We seek the biaxial strain in the (0001) plane at which the mean nearest-neighbour distance of Au3PdSn (P3m1) equals 2.7536 Å to within 0.0007 Å. The calculations use PBE as implemented in GPAW. Runs are limited to -2.25, -1.5, -0.75 and 0 %, and no intermediate settings are available.

The initial calculation at 0 % yields 2.7677 Å. So far the value is too high. It is known that stretching a crystal usually moves its atoms apart. The search therefore moves to -1.5 %, which gives 2.7599 Å. A straight line through the last two runs reaches the target at about -2.71 %. The nearest available setting is -2.25 %, which gives 2.7532 Å. The deviation from the target is now within the tolerance. In all, three runs were made.